To find out at which biaxial strain in the (10-10) plane the volume per atom of BaO (NiAs type) equals 19.99 Å³ within 0.03 Å³, a series of PBEsol runs was made in GPAW. Runs exist for -3, -2, -1 and 0 % and for no other settings.

The first run, at 0 %, gives 20.22 Å³. So far the result is too high. We know that stretching a crystal usually gives it more volume, so the search moves to -2 %. That run gives 19.78 Å³. A straight line through the last two runs reaches the target at about -1.0 %. The nearest available setting is -1 %, which gives 20.00 Å³. This lands within the tolerance around the target of 19.99 Å³, so no further runs are needed.